Calculations with PBEsol in FLEUR are used to find at which biaxial strain in the (001) plane the net spin moment per atom of Mn3Co3Sn2 (Amm2) comes to 1.283 μB, within 0.009 μB. Relaxation of the structures was done earlier with PBE, not with the method used here. Calculations can be done at -3, -2, -1 and 0 % only.

We start at 0 %. The result is 1.409 μB. The first run was at an end of the available range, and the result came out too high. This leaves settings on one side only. The next choice is -1 %, which gives 1.353 μB. A linear estimate from the last two runs puts the target near -2.2 %. We run at -2 %, the closest setting, and get 1.288 μB. The target is met within the tolerance, and the search is complete.